The target is a substitution energy of 5.1 eV with a tolerance of 0.2 eV, among 11 point defects in crystals that contain tin. Calculations use PBE in Quantum ESPRESSO 7.5, one candidate at a time.

Earlier calculations give the distance to the site's neighbours of each candidate:

| candidate | crystal structure | defect | mean distance to neighbours (Å) |
|---|---|---|---|
| SnS2 | Fd-3m | Cl-doped, cell of 24 atoms | 2.81 |
| TiSnS4 | Imma | Bi-doped, cell of 36 atoms | 2.78 |
| BaSnS2 | P2_1/c | La-doped, cell of 32 atoms | 2.98 |
| SiSnC2 | I-42d | Pb-doped, cell of 32 atoms | 2.27 |
| Sr3Ti2SnO9 | P4/mmm | N-doped, cell of 30 atoms | 2.03 |
| MgSn2O3 | P2_1/m | Au-doped, cell of 24 atoms | 2.16 |
| SnO2 | P4_2/mnm | In-doped, cell of 24 atoms | 2.16 |
| SrSnO3 | cubic perovskite | Bi-doped, cell of 40 atoms | 2.13 |
| SiGeSn2 | R3m | In-doped, cell of 28 atoms | 2.73 |
| HfSi2SnO8 | I-4m2 | Sb-doped, cell of 48 atoms | 2.26 |
| SnP | P-3m1 | Pb-doped, cell of 36 atoms | 2.79 |

Earlier calculations on point defects in crystals that contain tin show distances to the site's neighbours and substitution energies mostly moving in opposite directions: a larger distance to the site's neighbours tends to come with a lower substitution energy. The search relies on this.

The search starts with Cl-doped SnS2, which yields -0.5 eV. The last result is below the target, so Bi-doped SrSnO3 follows, whose distance to the site's neighbours of 2.13 Å is smaller. It yields 2.9 eV. The value is too low. Moving to a smaller distance to the site's neighbours, we take N-doped Sr3Ti2SnO9, whose distance to the site's neighbours is 2.03 Å, and obtain 5.1 eV. With this result, the crystal fits the target of 5.1 eV, and no further candidates are needed. The search took three runs.